**Steering the volume per atom of ZrHfTi2W8 (P3m1) with the biaxial strain in the (0001) plane**

This search looks for the biaxial strain in the (0001) plane that gives ZrHfTi2W8 (P3m1) a volume per atom of 17.24 Å³, within 0.05 Å³. Each run is a calculation with PET-MAD-S 1.6 in UPET 0.3.1. Runs were possible at a fixed set of values, namely -2.4, -1.2, 0, +1.2 and +2.4 %.

At 0 %, the first calculation yields 17.74 Å³.

The result is too high. Basic physics says that stretching a crystal usually gives it more volume. This makes -1.2 % the sensible next setting. It returns 17.49 Å³.

A straight line through the last two runs reaches the target at about -2.4 %. The nearest available setting is -2.4 %, which gives 17.24 Å³.

That counts as a match for 17.24 Å³. The search stops after three runs.